# Finding the biaxial strain in the (0001) plane that gives NbMoCN (R3m) a target volume per atom

The search looks for the biaxial strain in the (0001) plane that brings the volume per atom of NbMoCN (R3m) to 10.915 Å³ within 0.020 Å³, using PET-OMat-S calculations in UPET. The available settings are -3, -2, -1 and 0 %. Runs at other settings are not possible.

Starting at -2 %, the result is 10.669 Å³. It is known that stretching a crystal usually gives it more volume. As the value so far is too low, -1 % is chosen next and yields 10.794 Å³.

The linear estimate from the last two runs is about 0.0 %. The next run uses the nearest available setting, 0 %, and gives 10.921 Å³. The result lies within the tolerance of the target, and the search stops after three runs.